For Mo4Se7S (Pm), the strain along [100] under uniaxial stress is sought that yields a uniaxial stress of −4.1 GPa, with a tolerance of 0.4 GPa. Answers are obtained from r2SCAN+D3(BJ) calculations carried out with the unnamed plane-wave code. In the present work, only the settings -2, -1, +1 and +2 % were accessible to calculation.

We begin at +1 %, which gives 1.7 GPa. The value obtained so far is too high. Since more stretching needs more tensile stress, the next run used −1 %, which gave −1.8 GPa.

From a linear estimate through the last two points, the target is expected near −2.3 %. We therefore run at −2 %, the closest available setting, and obtain −3.8 GPa. With this result inside the tolerance, the search is complete after three runs in total.